## Locating a chosen effective hole mass within crystals of space group R-3m

To find which of 9 crystals of space group R-3m has an effective hole mass of 1.207 mₑ within 0.030 mₑ, I calculated the candidates one by one with r2SCAN in the unnamed code. From earlier calculations, I have the following values of band gap for the candidates.

```
candidate,band gap (eV)
Sc3In2N5,1.567
LiCuCl2,2.463
Sc3InN4,1.041
Ca3LiMgB3N6,2.619
Y2ScInN4,1.213
Sc3BN4,0.422
Sc2AlInN4,1.790
Sc3GaN4,0.897
Sc3AlN4,0.622
```

To choose among the candidates, I relied on earlier results for crystals of space group R-3m: in these, the effective hole mass is mostly larger where the band gap is larger.

The first candidate is LiCuCl2, whose effective hole mass comes out as 2.037 mₑ.

Because this is too high, I picked Y2ScInN4 next, with a smaller band gap (1.213 eV). The calculation yields 0.443 mₑ.

A linear estimate from the last two points gives a band gap of about 1.812 eV, so I chose Sc2AlInN4, whose band gap of 1.790 eV is the nearest among the remaining candidates. This gives 0.652 mₑ.

The closest value I obtained was 0.652 mₑ, for Sc2AlInN4. Taken together with the rule used to guide the search, the results so far place the band gap of the wanted crystal between 1.790 eV and 2.463 eV. Because none of the remaining untried candidates lies in that window, the search ends here without a match.